**Which of the crystals that contain nitrogen has the wanted minimum direct gap?**

The task is to find, among 12 crystals that contain nitrogen, a crystal whose minimum direct gap is 3.468 eV, to within 0.100 eV. Each candidate is calculated in turn with DD-r2SCANH in the unnamed plane-wave code. These calculations start from structures that had been relaxed with r2SCAN, not with the method used for the values themselves. The table below gives the known mean atomic mass of each candidate.

```
candidate,structure,mean atomic mass (u)
TiCdN2,P3m1,47
Al2Ga3N5,R3m,33
CuCSN,P6_3mc,30
AlGa4N5,R3m,38
GaN,zinc blende,42
MgZrN2,P3m1,36
Al2In3N5,R3m,47
HfCdN2,I4_1/amd,80
GaN,P4_2/mnm,42
MgHfN2,I4_1/amd,58
MgTiN2,P3m1,25
GaN,wurtzite,42
```

The choice is guided by earlier results for crystals that contain nitrogen. In these, a higher mean atomic mass mostly comes with a smaller minimum direct gap.

1. The first candidate is MgHfN2, with a minimum direct gap of 2.030 eV.
2. Below the target: a lower mean atomic mass is needed, and AlGa4N5, at 38 u, gives 3.909 eV.
3. This is too high, so a crystal with a higher mean atomic mass comes next: GaN (zinc blende), with 42 u. It gives 3.475 eV.

This crystal therefore meets the target, and the search stops after three runs.